At which biaxial strain in the (001) plane does the density of HfTiO4 (C2) reach 6.12 g/cm³, within 0.01 g/cm³? This is determined by calculations with PET-OMat-S in UPET. No settings other than -2, -1, 0, +1 and +2 % were considered in the calculations.

The first run, at 0 %, gives 6.18 g/cm³. The next run used +2 %, which gave 6.07 g/cm³. This setting was chosen on the side indicated by physics, since stretching a crystal usually lowers its density and the preceding value was too high.

The last two runs, joined by a straight line, place the target at about +1.1 %. At +1 %, the nearest setting available, 6.12 g/cm³ is obtained. The deviation from the target is within the tolerance. The search was therefore closed.